Calculations with VASP at the PBEsol level are used to find the pressure at which CsCl (CsCl type) has a lattice parameter a of 3.8647 Å ± 0.0100 Å. The permitted settings are 0, 1.5, 3, 4.5 and 6 GPa. No other values can be requested.

At 6 GPa, the first calculation yields 3.8177 Å. 4.5 GPa is chosen next. The value so far is too low, and pressure usually shortens the lattice parameters. The run with 4.5 GPa gives 3.8616 Å. With 3.8616 Å at 4.5 GPa, the target of 3.8647 Å is met after two runs.